Among 9 crystals of space group Imm2 that contain selenium, one with a band gap of 0.239 eV ± 0.050 eV is sought. Each candidate is calculated in turn, using WC in GPAW. Geometry relaxation was done separately, with r2SCAN.

Known mean atomic mass for all candidates:

<table>
<tr><th>candidate</th><th>mean atomic mass (u)</th></tr>
<tr><td>Cd3Te2Se</td><td>111.90</td></tr>
<tr><td>Al2Se2S</td><td>48.79</td></tr>
<tr><td>Zn3Te2Se</td><td>88.39</td></tr>
<tr><td>Ga2Se2S</td><td>65.89</td></tr>
<tr><td>Cu2GeSe3</td><td>72.77</td></tr>
<tr><td>Hg3Te2Se</td><td>155.99</td></tr>
<tr><td>Cd3TeSeS</td><td>95.98</td></tr>
<tr><td>In2Se2S</td><td>83.93</td></tr>
<tr><td>SnPb2Te2Se</td><td>144.55</td></tr>
</table>

Earlier results for crystals of space group Imm2 that contain selenium show that those with a higher mean atomic mass mostly have a smaller band gap. This guides the choice of candidates.

Starting with Zn3Te2Se, the calculation gives 0.962 eV. Above target. Cd3Te2Se, whose mean atomic mass is higher at 111.90 u, gives 0.410 eV. Too high. Next is SnPb2Te2Se, with the higher mean atomic mass of 144.55 u, giving 0.227 eV. With a target of 0.239 eV, this crystal meets the criterion, and no further crystals are needed.